Among 15 films that contain silicon, which one has an ionisation energy of 2.811 eV, within 0.200 eV? PBEsol calculations in GPAW are run for one candidate at a time. Earlier calculations give the mean nearest-neighbour distance of each candidate:

| candidate | crystal structure | film | mean nearest-neighbour distance (Å) |
|---|---|---|---|
| HfSiO4(010) | Cmmm | 6.5 Å | 1.84 |
| SrCaSi(010) | Pnma | 9.8 Å | 2.98 |
| Be3Si3AsP5(11-20) | – | 11 Å, As at the surface | 2.16 |
| SiGeN2O(100) | P2_1 | 19.2 Å | 1.70 |
| SiGe5C2(11-20) | P3m1 | 3.6 Å | 2.05 |
| Si3Ge2C3(110) | Fmm2 | 9.5 Å | 1.95 |
| Si3Ge2C(100) | I-4m2 | 3.6 Å | 2.09 |
| Si3F(0001) | – | 10 Å, H-capped, F at the surface | 1.98 |
| Si2Ge3C(010) | Cm | 7.2 Å | 2.05 |
| WSiC2(11-20) | P3m1 | 4.6 Å | 1.87 |
| Hf3Si2O10(001) | – | 8 Å, Si at the surface | 1.82 |
| Si7C(11-20) | P3m1 | 7.3 Å | 2.15 |
| SrCaAl4Si4(11-20) | – | 8 Å, Ca at the surface | 2.59 |
| Sr2Ca2SiGe(100) | Pmn2_1 | 9.8 Å | 2.99 |
| NbSi2BiO8(100) | I-4m2 | 3.4 Å | 1.72 |

For films that contain silicon, earlier results indicate that the ionisation energy is mostly lower where the mean nearest-neighbour distance is larger. The search uses this to decide which candidate to try.

Run 1 is NbSi2BiO8(100). Its ionisation energy comes out as 6.482 eV. Too high. Next is a crystal with a larger mean nearest-neighbour distance, SrCaAl4Si4(11-20) at 2.59 Å. Result: 4.032 eV. That is too high. So the next candidate has a larger mean nearest-neighbour distance: SrCaSi(010), with 2.98 Å. It gives 2.904 eV. That matches 2.811 eV. Search done after three runs.